This report covers a search among 12 crystals of space group R-3m that contain oxygen for a density of 7.1 g/cm³ within 0.2 g/cm³. Each candidate is calculated separately with PET-OMat-S in UPET. Values of mean atomic mass, available for all candidates, are given in the following table.

| candidate | mean atomic mass (u) |
|---|---|
| Mg3Cd2O5 | 37.77 |
| NaAlO2 | 20.49 |
| CaNi4O8 | 30.99 |
| LiNiO2 | 24.41 |
| LiInO2 | 38.44 |
| PtGeO2 | 74.93 |
| AuSbO2 | 87.68 |
| NaScO2 | 24.99 |
| EuMnO2 | 59.72 |
| ScAgO2 | 46.21 |
| AlInAu2O4 | 74.97 |
| LaOF | 57.97 |

Guiding rule, from earlier results for crystals of space group R-3m that contain oxygen: the mean atomic mass and the density mostly rise together, so a higher mean atomic mass points to a higher density.

AuSbO2 is calculated first and gives 8.2 g/cm³. Too high. Moving to a lower mean atomic mass, AlInAu2O4 (74.97 u) is calculated and yields 9.4 g/cm³. The value for AlInAu2O4 went the wrong way, which shows that mean atomic mass is not all that counts. The search proceeds. Since the result is above target, ScAgO2 is chosen for its lower mean atomic mass of 46.21 u. It gives 5.4 g/cm³. The last two results, joined by a straight line, point to a mean atomic mass of roughly 58.43 u. Next: LaOF (57.97 u), result 6.0 g/cm³. A straight line through the last two results puts the target at a mean atomic mass of about 79.53 u. Of the remaining candidates, PtGeO2 (74.93 u) is nearest. It gives 9.8 g/cm³. A straight line through the two latest points meets the target near a mean atomic mass of 62.88 u, so EuMnO2 (59.72 u) is chosen. Result: 7.1 g/cm³. This crystal meets the target, and no further candidates need to be checked.